This search determines the biaxial strain in its plane that brings the mean nearest-neighbour distance of Bi2TeSe2 (single layer) to 2.9034 Å (tolerance 0.0020 Å). Each run is an LDA calculation in VASP. Runs are available only at -2, -1, 0, +1 and +2 %.

The search starts at 0 %, where the value is 2.9110 Å. The result so far is too high. Since stretching a crystal usually moves its atoms apart, the next run uses -2 %, which gives 2.8955 Å.

From the last two runs, a straight line places the target at roughly -1.0 %, so the nearest available setting, -1 %, is run next and gives 2.9032 Å. The result matches the target of 2.9034 Å within the tolerance, so the search stops after three runs.